Using Buckingham in LAMMPS 22 Jul 2025, we look for the biaxial strain in the (001) plane that brings the volume per atom of TiO2 (P4_2/mnm) to 10.03 Å³, within 0.02 Å³. The runs can only be made at the following settings: -1.5, -0.75, 0, +0.75 and +1.5 %.

At 0 %, the first run gives a value of 10.12 Å³. At this point the value is too high. It is known that stretching a crystal usually gives it more volume, so the search moves to −1.5 %. The result there is 9.92 Å³. If we draw a straight line through the last two results, it meets the target at roughly −0.68 %. We use the closest setting, −0.75 %, and obtain 10.02 Å³. Since this is close enough to 10.03 Å³, the search is complete.